# Tuning the mean nearest-neighbour distance of LuBi (rock salt) by strain along [001] under uniaxial stress

Question: at which strain along [001] under uniaxial stress does the mean nearest-neighbour distance of LuBi (rock salt) reach 3.0930 Å, within 0.0030 Å? Calculations with PET-OMAD-S in UPET are used to answer it. Runs are available only at -1.5, -1, -0.5 and 0 %.

First, at 0 %: 3.1015 Å. At this stage the value is too high. Given that stretching a crystal usually moves its atoms apart, -0.5 % is the setting to try. It returns 3.0859 Å. No available setting meets the target. Neighbours -0.5 % and 0 % bracket 3.0930 Å, yet both miss the tolerance. Closest: -0.5 %, at 3.0859 Å. Linear interpolation puts the target at about -0.27 %.